Among 12 crystals of space group Pmm2 that contain arsenic, one with a density of 5.27 g/cm³, within 0.08 g/cm³, is wanted. Calculations with PBE in VASP treat one candidate at a time. The mean atomic mass of every candidate is already known. The table lists it.

```
candidate      mean atomic mass (u)
Al3B3AsP5                      28.6
ZnSnAsP                        72.5
TiAl2GaSb2As2                  70.6
Ga4AsPN2                       51.6
In4SbAs2P                      95.2
AlGaAsP                        50.7
In4AsN3                        72.0
AlTlAsP                        84.3
Al2Ga2AsP3                     45.2
AlInAsP                        61.9
AlGa3Sb2As2                    78.7
Ga4Sb3As                       89.9
```

The choice is guided by a trend seen in earlier results for crystals of space group Pmm2 that contain arsenic. In these, the density is mostly higher where the mean atomic mass is higher. The search starts with AlGa3Sb2As2. The result is 4.86 g/cm³. Since the value is too low, the next candidate should have a higher mean atomic mass. For Ga4Sb3As (89.9 u), the result is 5.26 g/cm³. With this result the target is met within the tolerance. This crystal is the answer, and the search took two runs.